## BiSCl (Pnma): the biaxial strain in the (001) plane required for a given effective electron mass

What biaxial strain in the (001) plane brings the effective electron mass of BiSCl (Pnma) to 0.608 mₑ, within 0.006 mₑ? This was settled by calculations with r2SCAN+D3(BJ), using VASP. The answer has to be looked for among -1, -0.5, 0, +0.5 and +1 %, since runs are possible at these settings only.

The first run, at −0.5 %, gave 0.634 mₑ.

Too high a value was obtained, and one run does not show which way to go. A second run at +0.5 % gave 0.696 mₑ.

A linear estimate from the last two runs puts the target at about −0.92 %, so the nearest setting available, −1 %, was used next. It gave 0.607 mₑ.

This agrees with the target of 0.608 mₑ within the tolerance. In total, three runs were made.

The table below gives every run mentioned above, in the sequence in which it was carried out.

<table>
<tr><th>strain (%)</th><th>electron mass (mₑ)</th></tr>
<tr><td>−0.5</td><td>0.634</td></tr>
<tr><td>0.5</td><td>0.696</td></tr>
<tr><td>−1</td><td>0.607</td></tr>
</table>